For BN (P6_3/mmc), we search for the biaxial strain in the (0001) plane that gives an energy of the first bright exciton of 5.407 eV within 0.010 eV, using HSE06+BSE in VASP. A prior relaxation with r2SCAN+rVV10 provides the crystal structures for these calculations. A run is possible at -3, -2, -1 and 0 %, and at no setting in between or beyond.

The first run, at 0 %, gives 5.193 eV. A value that is too low at the outermost setting leaves only one direction open. The search therefore tries -2 % next and obtains 5.337 eV. The last two runs, joined by a straight line, point to about -3.0 %. The closest available setting, -3 %, gives 5.410 eV. That matches the target of 5.407 eV within the tolerance, and the search ends after three runs.